At which strain along [010] under uniaxial stress does the uniaxial stress of Cr3Se4 (C2/m) reach 1.007 GPa, within 0.200 GPa? This was determined by PBE calculations in VASP. Calculations are available only at -2, -1, +1 and +2 %.

The first run, at +2 %, gives 1.761 GPa. So far the value is too high. It is known that more stretching needs more tensile stress. The search therefore continues with -1 %, and the result is -0.917 GPa. A straight line through the last two runs reaches the target at about +1.2 %. The nearest available setting, +1 %, gives 0.893 GPa. The result is within the tolerance, so no further runs are needed. The search required three runs in total.